The question now is at which biaxial strain in the (100) plane the density of Fe2CoNi (P2/m) reaches 8.069 g/cm³, to within 0.010 g/cm³. I answer it with PBE calculations in VASP 6.6.1. I can only run the calculation at 0, +0.8, +1.6 and +2.4 %, so I will restrict the search to these settings.

Starting at 0 %, I find 8.351 g/cm³. I have a value that is too high. Because stretching a crystal usually lowers its density, the next setting to try is +1.6 %, and it yields 8.159 g/cm³. The linear estimate from the last two runs is about +2.35 %. The nearest setting I can use is +2.4 %, and there I obtain 8.064 g/cm³. That is within the tolerance, so I stop here.

All the runs I went through are set out below in the order in which they were done.

```
strain (%)  density (g/cm³)
0                     8.351
1.6                   8.159
2.4                   8.064
```